The question is which of 8 crystals of space group P-3m1 reaches an effective hole mass of 0.518 mₑ within 0.020 mₑ. Each candidate gets its own r2SCAN calculation in the unnamed plane-wave code.

For reference, here is the band gap of every candidate from earlier calculations.

```
candidate   band gap (eV)
Cs3Bi2Br9             2.9
Zr3SnPb2O9            2.6
SrCaO2                3.6
Ti3SnPb2O9            1.6
GaInN2                0.8
MgPb2S3               0.7
Hf3SnPb2O9            2.6
Sr3SeS2               2.7
```

The choice is guided by earlier results for crystals of space group P-3m1, where a larger band gap has mostly come with a larger effective hole mass.

The first candidate is SrCaO2, and its effective hole mass comes out as 0.873 mₑ. To bring the value down I go to a smaller band gap: Zr3SnPb2O9 at 2.6 eV gives 0.531 mₑ. I stopped here, since this crystal fits the target of 0.518 mₑ.